Crystals of space group P4/mmm with a given shear modulus

Which of 9 crystals of space group P4/mmm has a shear modulus of 14.15 GPa, within 0.70 GPa? The shear modulus is calculated with PBE+D3 in CP2K 2026.2, one candidate at a time. Earlier calculations give the volume per atom of each candidate, listed below.

```
candidate	volume per atom (Å³)
CaLi4Se2I2	26.0
LiAgBrCl	21.3
Rb2IBr	41.4
MgCdO2	12.0
BaLi4Se2I2	29.5
NaLaPI	29.4
Te	32.1
K4HF3	19.9
SrLi4Se2I2	27.5
```

Within crystals of space group P4/mmm, earlier data link a larger volume per atom with a lower shear modulus in most cases. This guides the choice, and the rule is not applied beyond crystals of space group P4/mmm.

Starting with SrLi4Se2I2, the calculated shear modulus is 11.41 GPa.

The result falls short of the target. Next is CaLi4Se2I2, whose volume per atom is smaller at 26.0 Å³, and it gives 11.90 GPa.

The next candidate, LiAgBrCl, has a smaller volume per atom of 21.3 Å³ and gives 13.52 GPa.

This crystal is the one that was looked for. No further candidates are checked.